**Matching a wanted transverse strain in Ni8W (I4/mmm) by changing the strain along [100] under uniaxial stress**

You want to know what strain along [100] under uniaxial stress brings the transverse strain of Ni8W (I4/mmm) to 0.788 %, give or take 0.080 %. I find out with HSE06 in the unnamed code. I can run the calculations at -2.4, -1.2, +1.2 and +2.4 % and at no other settings.

The first run, at +2.4 %, gives -0.774 %. The value so far is too low. Since a crystal that is stretched in one direction usually shrinks across it, I move to -1.2 %, which gives 0.371 %.

From the last two runs, a linear estimate gives about -2.5 %. The nearest available setting is -2.4 %, and there I get 0.736 %. This lies within the tolerance, so I stop the search.

You can find every run from above in this table, kept in the order in which I made them.

\begin{tabular}{lr}
\hline
strain (\%) & transverse strain (\%) \\
\hline
2.4 & -0.774 \\
-1.2 & 0.371 \\
-2.4 & 0.736 \\
\hline
\end{tabular}